Screening of crystals that contain gallium for a chosen value of the maximum zone-centre phonon frequency without LO shift

Using VASP 6.6.1 at the PBE level, I search 11 crystals that contain gallium for a maximum zone-centre phonon frequency without LO shift of 664 cm⁻¹, with a tolerance of 20 cm⁻¹, calculating one candidate at a time.

Earlier calculations give the bulk modulus for each candidate, as summarised below.

```
candidate           bulk modulus (GPa)
GaInSb2 (R3m)                     39.7
ScAlGaN3 (I4mm)                  205.8
GaIn3As2P2 (P-4m2)                52.1
Ga2In3As5 (Cm)                    52.4
Ga4SbAsP2 (Cm)                    61.9
AlGa4Sb5 (Imm2)                   44.9
AlGaCoRu (P4mm)                  188.7
Lu2GaInO6 (P-6m2)                158.4
GaCuSeS (Cc)                      66.9
Al2GaAsN2 (P3m1)                 106.0
LiGaC (P6_3/mmc)                  74.2
```

Earlier results for crystals that contain gallium show that those with a higher bulk modulus mostly have a higher maximum zone-centre phonon frequency without LO shift. I use this trend to guide the choice of the next candidate.

1. I begin with GaCuSeS and find a maximum zone-centre phonon frequency without LO shift of 315 cm⁻¹.
2. The result falls short of the target. I therefore choose Lu2GaInO6, whose bulk modulus is higher at 158.4 GPa, and obtain 660 cm⁻¹.

This crystal matches the target of 664 cm⁻¹ within the tolerance, so it is the one I was looking for. The search took two runs.